Screening crystals of space group R-3m for a target maximum zone-centre phonon frequency without LO shift

One at a time, candidates from 10 crystals of space group R-3m are calculated with LDA in VASP 6.6.1, until one shows a maximum zone-centre phonon frequency without LO shift of 543.35 cm⁻¹ within 20.00 cm⁻¹.

The table below lists the volume per atom of every candidate, taken from earlier calculations.

| candidate | volume per atom (Å³) |
|---|---|
| GaCuO2 | 10.6 |
| SrCaS2 | 23.7 |
| CsYTe2 | 36.6 |
| Hg2SeS | 21.1 |
| K4CdP2 | 33.2 |
| Li2ICl | 20.0 |
| SiC | 10.8 |
| NaScO2 | 11.2 |
| NaTlF4 | 12.8 |
| Li5Br2Cl3 | 16.7 |

Among crystals of space group R-3m, a larger volume per atom has mostly gone with a lower maximum zone-centre phonon frequency without LO shift in earlier results, and the search uses this as a guide. First, Hg2SeS is calculated. Its maximum zone-centre phonon frequency without LO shift is 198.66 cm⁻¹. The result is below the target. The next candidate, GaCuO2, has a smaller volume per atom of 10.6 Å³ and gives 733.21 cm⁻¹. By a linear estimate from the last two results, the target lies near a volume per atom of 14.3 Å³. The closest remaining candidate is NaTlF4 (12.8 Å³), which gives 451.34 cm⁻¹. Joining the last two results with a straight line points to a volume per atom of roughly 12.1 Å³. Of those left, NaScO2, at 11.2 Å³, is nearest. It gives 542.52 cm⁻¹. This is the crystal the search was looking for, found after four runs.